**Finding the thickness of a hydrogen-capped film with (110) faces that gives SiC (zinc blende) a chosen ionisation energy**

LDA calculations in GPAW are used to find the thickness of a hydrogen-capped film with (110) faces at which the ionisation energy of SiC (zinc blende) equals 5.280 eV to within 0.007 eV. Runs are available at 4.6, 6.1, 7.7 and 9.2 Å and at no other settings.

At 9.2 Å, the starting point, the calculation yields 5.259 eV. With the starting setting at the edge of what is available and its result below the target, the search can only proceed in one direction. It moves to 7.7 Å, where the calculation returns 5.278 eV. This is within the tolerance, so the search is complete.